Finding the share of Ba replaced by Pb that sets the volume per atom of BaTiO3 (R3m)

Which share of Ba replaced by Pb brings the volume per atom of BaTiO3 (R3m) to 13.39 Å³ within 0.04 Å³? Runs with revPBE in SIESTA 5.4.2 answer this. The available settings are 0, 33.3, 66.7 and 100 %. No other settings can be run.

We start at 100 %. The result is 13.27 Å³. After a first run at the end of the range that came out too low, only one direction is left. 33.3 % gives 13.68 Å³. The linear estimate is about 80 %. We use 66.7 %, the nearest setting, and obtain 13.47 Å³. Between 66.7 % and 100 % there is no further setting to try. Their results enclose the target of 13.39 Å³, yet neither meets the tolerance. The best is 66.7 %, at 13.47 Å³. A linear estimate puts the target at about 80 %.

All runs described above are listed here in order.

```
share replaced (%)  volume per atom (Å³)
100                                13.27
33.3                               13.68
66.7                               13.47
```